### Screening crystals that contain tungsten for a prescribed volume per atom

The aim is to find, among 12 crystals that contain tungsten, a crystal whose volume per atom equals 11.66 Å³ to within 0.20 Å³. Candidates are evaluated successively by PBEsol calculations with VASP.

Known values of mean atomic mass for the candidates are given below.

| candidate | mean atomic mass (u) |
|---|---|
| W2N (I4_1/amd) | 127.23 |
| Ba2WTeO8 (I-4) | 59.51 |
| TaAl2W3Mo2 (C2) | 122.29 |
| NbW3Si8 (C2/m) | 72.43 |
| TaW7 (C2/m) | 183.48 |
| TaWTe3S (Pm) | 129.94 |
| TiNbWC2 (R3m) | 69.73 |
| WMo7N8 (P-6m2) | 60.47 |
| WMo3O8 (R-3) | 49.97 |
| Nb3WO8 (Cmmm) | 49.21 |
| TaW2O8 (Amm2) | 61.51 |
| TaRhW2 (P4/mmm) | 162.88 |

For crystals that contain tungsten, prior data suggest that the mean atomic mass and the volume per atom rise together: a higher mean atomic mass mostly coincides with a larger volume per atom. This relation is used to guide the search.

Calculation of the volume per atom of TaWTe3S, the first candidate, gives 24.00 Å³. The result being too high, the search proceeds to Nb3WO8, whose mean atomic mass of 49.21 u is lower. It returns 11.49 Å³. This crystal is therefore the one sought, and the search ends after two runs.